Search over biaxial strain in the (001) plane for a chosen mean nearest-neighbour distance of NaYAsBr (P4/mmm)

For NaYAsBr (P4/mmm), the biaxial strain in the (001) plane that gives a mean nearest-neighbour distance of 2.83 Å, within 0.01 Å, is sought with PBEsol calculations in GPAW 26.7.0. Runs can be made at -3, -2, -1 and 0 % and at no other settings.

At -3 %, the result is 2.77 Å. Because stretching a crystal usually moves its atoms apart, a value that is too low points to -2 %. That setting gives 2.80 Å. The last two runs, joined by a straight line, point to about -1.0 %. -1 % is the closest available and gives 2.83 Å. That is close enough to 2.83 Å, within tolerance, so no further run is made.

Run log, in the order the calculations were made:

\begin{tabular}{lr}
\hline
strain (\%) & mean nearest-neighbour distance (Å) \\
\hline
-3 & 2.77 \\
-2 & 2.80 \\
-1 & 2.83 \\
\hline
\end{tabular}